Which of these 13 crystals of space group P2_1/m reaches a band gap of 2.3 eV, to within 0.2 eV? To find out, we run r2SCAN calculations in VASP, one crystal after another. We already have the mean atomic mass of all candidates. Here it is:

| candidate | mean atomic mass (u) |
|---|---|
| KBrO3 | 33.40 |
| ZrSi2N4 | 29.06 |
| CuAg | 85.71 |
| SiGe2Sb4 | 94.34 |
| Nb2CrMoN2 | 60.30 |
| NiPtSiGe | 88.62 |
| YGa2N3 | 45.06 |
| KIO3 | 42.80 |
| ZrHf2C3 | 80.71 |
| LaCBrN2 | 51.77 |
| CdSnO2 | 65.78 |
| Hf2N2O | 80.20 |
| KClO3 | 24.51 |

Earlier results for crystals of space group P2_1/m show that those with a higher mean atomic mass mostly have a smaller band gap. This guides which candidate to try next.

For Nb2CrMoN2, the first candidate, we get 0.0 eV.

We need to go up, so we try ZrSi2N4, whose mean atomic mass of 29.06 u is lower. The calculation gives 2.3 eV.

This crystal meets the target within the tolerance. The search took two runs in total.